### Exercise: tuning the minimum optical phonon frequency of BN (single layer) through the biaxial strain in its plane

Problem: at which biaxial strain in its plane does the minimum optical phonon frequency of BN (single layer) reach 883.1 cm⁻¹, within 0.9 cm⁻¹? We answer this with calculations using Tersoff in LAMMPS 22 Jul 2025. The allowed settings are -1, 0, +1 and +2 %, and no others.

A first calculation at −1 % yields 874.7 cm⁻¹. A first result below the target at the outermost setting leaves only one direction open. The search therefore turns to +1 % and finds 888.7 cm⁻¹. We draw a straight line through the last two results. It meets the target near +0.2 %. We run at 0 %, the closest setting, and get 882.6 cm⁻¹. This is within the tolerance. The search ends here.